The question was which biaxial strain in the (001) plane brings the mean nearest-neighbour distance of CdHgSeS (Ima2) to 2.5688 Å, give or take 0.0010 Å. I answered it with Stillinger-Weber runs in LAMMPS. The calculations can only be done at 0, +1, +2 and +3 %, so those are the values to pick from.

At 0 %, the result was 2.5601 Å. We are too low at this point. It is known that stretching a crystal usually moves its atoms apart. That points to +2 %, which gives 2.5781 Å. A straight line through the last two runs reaches the target at about +1.0 %. The nearest available setting is +1 %. It gave 2.5691 Å. This lies within the tolerance of the target. The search took three runs.